So, for HfTi2NbN4 (P4mm), we're looking for the biaxial strain in the (100) plane where the volume per atom comes out at 10.31 Å³, within 0.02 Å³. Each run is a PET-MAD-S 1.6 calculation in UPET 0.3.1. Our options for the calculation are -1.5, -0.75, 0, +0.75 and +1.5 %. Any answer has to be one of these.

Our first run is at 0 %, and it returns 10.49 Å³. Here is the reasoning. The value is too high, and stretching a crystal usually gives it more volume. Following that, we pick −0.75 % and get 10.40 Å³. A straight line through the last two runs hits the target at about −1.50 %. The nearest available setting is −1.5 %, and there we get 10.30 Å³. Close enough to 10.31 Å³, and the search ends after three runs.

To keep track, the table below lists every run in the order we made them.

```
strain (%),volume per atom (Å³)
0,10.49
-0.75,10.40
-1.5,10.30
```